**Searching crystals that contain scandium for a given volume per atom**

Problem: which of the 8 crystals that contain scandium has a volume per atom of 13.6 Å³, to within 0.2 Å³? The volume per atom is calculated with PBE in SIESTA, one candidate at a time. The mean atomic mass, already known for each candidate, is listed below.

| candidate | structure | mean atomic mass (u) |
|---|---|---|
| ScAl2GaN4 | Cm | 28 |
| Sc2Si2O7 | C2/m | 23 |
| ScN | zinc blende | 29 |
| ScAlN2 | C2/m | 25 |
| ScAl3N4 | Pm-3m | 23 |
| Sr2ScTaO6 | Pmm2 | 50 |
| ScSn2BiO6 | Imm2 | 59 |
| ScAlGaInO6 | R3 | 35 |

We are guided by earlier results for crystals that contain scandium: where the mean atomic mass is higher, the volume per atom is mostly larger as well.

Starting with ScAl2GaN4, the calculated volume per atom is 12.0 Å³.

The value is too low. Moving to a higher mean atomic mass, ScAlGaInO6 (35 u) gives 11.1 Å³.

The result for ScAlGaInO6 moved away from the target, against the rule of thumb, so the mean atomic mass is not all that counts. The search continues. Since the value falls short of the target, we choose a higher mean atomic mass: Sr2ScTaO6 (50 u), which gives 13.6 Å³.

That matches the target within the tolerance, and the search is complete after three runs.